## Cu2SiS3 (Cmc2_1): finding the biaxial strain in the (001) plane that gives a target band gap

The aim is to find the biaxial strain in the (001) plane at which the band gap of Cu2SiS3 (Cmc2_1) reaches 2.34 eV, within 0.01 eV. Calculations with HSE06 in the unnamed plane-wave code are used to answer this. Runs can be performed at -3, -2, -1 and 0 %, and at no settings in between.

We start at -3 %, where the calculation yields 2.24 eV. The opening run sat at one end of the available settings, and the value it produced was too low. The remaining candidates all lie on one side, so -2 % comes next. Its result is 2.34 eV. The value is close enough to the target, and the search ends after two runs.